We look for a crystal with a maximum zone-centre phonon frequency without LO shift of 182.8 cm⁻¹, give or take 10.0 cm⁻¹, among 14 crystals that contain magnesium. Each candidate is calculated in turn with PBEsol in ABINIT.

Earlier calculations provide the mean nearest-neighbour distance of every candidate, as summarized in the following table.

| candidate | structure | mean nearest-neighbour distance (Å) |
|---|---|---|
| MgZnTe2 | P3m1 | 2.67 |
| MgCuSn | half-Heusler | 2.67 |
| MgAg | CsCl type | 2.84 |
| MgZn2TeS2 | P3m1 | 2.41 |
| MgZnO2 | P3m1 | 1.97 |
| MgAgSn | half-Heusler | 2.79 |
| LiMgRhSn | F-43m | 2.75 |
| MgZn3Se2S2 | P3m1 | 2.38 |
| MgCuSb | half-Heusler | 2.67 |
| MgGeO2 | R-3m | 2.19 |
| Mg2Sb | antifluorite | 2.97 |
| MgSe | rock salt | 2.73 |
| MgSe | R3m | 2.57 |
| MgZn2Se2S | I-4m2 | 2.41 |

In crystals that contain magnesium, as earlier results show, the maximum zone-centre phonon frequency without LO shift mostly decreases as the mean nearest-neighbour distance becomes larger. This served as our guide in the search.

We start with MgZnTe2, which gives 261.8 cm⁻¹. Too high, so we move to a larger mean nearest-neighbour distance. The candidate MgAg has 2.84 Å and gives 211.0 cm⁻¹. A straight-line estimate through the latest two results gives a mean nearest-neighbour distance of about 2.93 Å. Of the candidates not yet calculated, Mg2Sb lies nearest, at 2.97 Å, and yields 189.6 cm⁻¹. This crystal therefore meets the requirement, which completes the search after three runs.